The search looked for a density of states near the Fermi level of 0.184 states/eV per atom, within 0.020 states/eV per atom, among 9 crystals of space group Pmma. Each candidate was calculated in turn in VASP at the LAK level. The crystal structures had been relaxed with r2SCAN before these calculations.

The candidates are listed below with their known mean atomic mass.

```
candidate,mean atomic mass (u)
TaNbN2,75.5
TiPt,121.5
IrW,188.0
WMoN2,77.0
TaMoN2,76.2
ZrTaN2,75.0
HfNi2Si,81.0
SiC,20.0
ZrWN2,75.8
```

The search was guided by a trend seen earlier for crystals of space group Pmma: where the mean atomic mass was higher, the density of states near the Fermi level was mostly higher as well.

1. The first candidate was HfNi2Si, whose density of states near the Fermi level came out as 0.481 states/eV per atom.
2. Too high. The search moved to a lower mean atomic mass and chose SiC, at 20.0 u, which gave 0.188 states/eV per atom.

As this crystal met the target of 0.184 states/eV per atom, it was taken as the result of the search.